Which of 14 films that contain tin has a surface energy of 0.349 J/m², within 0.040 J/m²? To answer this, the surface energy is calculated for one candidate at a time with MACE-MPA-0 in MACE 0.3.16.

Each candidate's mean nearest-neighbour distance, from earlier calculations, appears in the table below.

```
candidate,crystal structure,film,mean nearest-neighbour distance (Å)
GeSnTe2(110),P4/mmm,9.1 Å,3.0129
ZnSnN2(11-20),R3m,10.2 Å,2.0280
CuAuSn8(100),C222,10.0 Å,2.7376
HfSnS4(110),Imma,10.4 Å,2.4891
Zr2AuIrSn2(11-20),R3m,9.0 Å,2.7211
Ba2Sn(010),Pnma,5.7 Å,3.4534
Ni3CuSn2(001),Immm,12.8 Å,2.5599
Cu3AuSn4(10-10),P-3m1,7.4 Å,2.6174
SnPb2SeS2(11-20),P3m1,6.4 Å,2.6885
Hf2CoAuSn2(11-20),R3m,4.4 Å,2.5598
BaSn(001),Cmcm,9.4 Å,3.2868
NiCu2Sn(100),Pmmn,4.3 Å,2.5537
SnPb4TeSe4(010),R3m,4.3 Å,2.8494
AuPdSn2(11-20),P-3m1,6.2 Å,2.7450
```

Among films that contain tin, a larger mean nearest-neighbour distance has mostly gone with a lower surface energy in earlier results. The choice of candidate follows this. Calculation begins with Hf2CoAuSn2(11-20), which gives 1.309 J/m². This is too high, so a crystal with a larger mean nearest-neighbour distance comes next: Ba2Sn(010), whose mean nearest-neighbour distance is 3.4534 Å. It gives 0.325 J/m². Since its value falls within the tolerance, this crystal is the one sought.